MgZn2Be2O5 (Cm): setting the density through the choice of biaxial strain in the (001) plane

The aim was a density of 4.436 g/cm³ for MgZn2Be2O5 (Cm), to within 0.008 g/cm³, by adjusting the biaxial strain in the (001) plane. The calculations used PBEsol in VASP 6.6.1. Please keep in mind that only -3, -1.5, 0, +1.5 and +3 % can be computed. Intermediate settings are not accessible.

At 0 %, the calculation gives 4.386 g/cm³.

Because stretching a crystal usually lowers its density, and the current value is too low, the appropriate next step is -1.5 %. The run there gives 4.431 g/cm³.

The target is met at -1.5 %, where the calculation gives 4.431 g/cm³. In total, two runs were made.